**Tuning the volume per atom of HfTaNbN3 (Imm2) by pressure**

For HfTaNbN3 (Imm2) I look for the pressure that brings the volume per atom to 10.91 Å³ within 0.03 Å³. The runs are PET-OMat-S calculations done in UPET. For this question I am restricted to runs at 0, 4, 8 and 16 GPa.

A first calculation at 0 GPa yields 11.21 Å³. I next try 4 GPa, because the current value is too high and pressure lowers the volume per atom. The run gives 11.06 Å³. From the last two runs, a straight line points to about 8.0 GPa. At 8 GPa, the nearest available setting, the result is 10.91 Å³. The result falls inside the tolerance, and I stop the search at this point.